Problem: at which biaxial strain in the (001) plane does the volume per atom of PdPt2Te3 (Cmc2_1) reach 22.10 Å³, to within 0.04 Å³? We answer this with PET-OMat-S calculations in UPET. Keep in mind that calculations are available only at -2, -1, 0, +1 and +2 %, so the answer has to be one of these settings.

At 0 %, the first calculation yields 22.30 Å³.
So far the result is too high. Recall that stretching a crystal usually gives it more volume. Following that, we try −1 % next and obtain 22.09 Å³.
That is within the tolerance, which ends the search after two runs.
If we interpolate between the runs, we expect precisely 22.10 Å³ at about −0.95 %.